Which of the crystals that contain zirconium reaches a wanted band gap

Using PBE0@PBE in GPAW, I calculate the band gap of 13 crystals that contain zirconium one at a time until one gives 1.7 eV within 0.2 eV. The crystal structures had been relaxed with PBE+D3(BJ) before these calculations. The mean atomic mass of each candidate is already known and is listed below.

```
candidate,structure,mean atomic mass (u)
ZrHfCl8,P2,55.33
ZrHf2S6,C2/m,71.17
ZrHf2S6,R-3,71.17
ZrMo2O8,P-3m1,37.37
ZrTe2O8,P-3m1,43.13
ZrPbBr2O2,P4mm,81.70
ZrCl4,P2/c,46.60
ZrBrN,Pmmn,61.71
ZrHfSe2S2,P2/m,81.96
ZrHfS4,P2/m,66.33
ZrSnSe4,P-3m1,87.64
ZrNCl,Pmmn,46.89
SrZrBr2O2,P4mm,61.77
```

Among crystals that contain zirconium, those with a higher mean atomic mass have mostly shown a smaller band gap in earlier results. I relied on this when selecting candidates.

Starting with ZrHf2S6 (R-3), I obtain a band gap of 2.4 eV. To bring the value down, I pick ZrPbBr2O2, with a higher mean atomic mass (81.70 u), and get 3.8 eV. Contrary to the rule of thumb, ZrPbBr2O2 took the value further from the target. The mean atomic mass clearly does not decide everything, and I go on. Since the value is above the target, I choose ZrSnSe4, whose mean atomic mass is higher at 87.64 u. Its result is 1.6 eV. This crystal meets the target of 1.7 eV, which ends the search.